### A search among crystals that contain lanthanum for a chosen formation energy

Among 9 crystals that contain lanthanum, we look for a formation energy of −0.45 eV/atom, within 0.10 eV/atom. Calculations with PBE in Quantum ESPRESSO test the candidates one after another. Earlier calculations give the volume per atom of each candidate. The table lists them.

| candidate | structure | volume per atom (Å³) |
|---|---|---|
| La2InNi2 | P4/mbm | 22.90 |
| La4MnFeRu2Si4 | I-42m | 21.07 |
| La3Al2RuO9 | P4/mmm | 11.63 |
| La3AlB | Pm-3m | 29.70 |
| La2Cu2Ag | P4/mbm | 23.65 |
| LaSc2BiO6 | I-42m | 13.35 |
| LaI3 | P6_3/m | 41.32 |
| LaScAs2O8 | I-4m2 | 13.90 |
| LaFeAsO | P4/nmm | 17.47 |

For crystals that contain lanthanum, earlier results help. When the volume per atom is larger, the formation energy is mostly higher as well. The choice follows this trend.

First up: La4MnFeRu2Si4, with a formation energy of −0.64 eV/atom.

Too low. We move to a larger volume per atom and pick La2InNi2 (22.90 Å³). The result is −0.44 eV/atom.

It meets the tolerance. This crystal is the answer, found after two runs.